Tuning AlGaB2N4 (Amm2) to a wanted minimum direct gap by varying the strain along [001] under uniaxial stress

At what strain along [001] under uniaxial stress does AlGaB2N4 (Amm2) reach a minimum direct gap of 3.765 eV, to within 0.010 eV? Calculations with r2SCAN in VASP 6.6.1 can settle this. The choice is limited to -2, -1, 0, +1 and +2 %, so any answer has to be one of those.

The run at 0 % is the starting point, and it yields 3.710 eV. This falls short of the target. To find out which way to move, the next run is at +2 %, and it comes out at 3.816 eV. The linear estimate through the last two runs is about +1.0 %. Running the nearest setting, +1 %, gives 3.763 eV. The result is within the tolerance around the target, which ends the search after three runs.

Here is the full list of runs, in the order I ran them:

| strain (%) | minimum direct gap (eV) |
|---|---|
| 0 | 3.710 |
| 2 | 3.816 |
| 1 | 3.763 |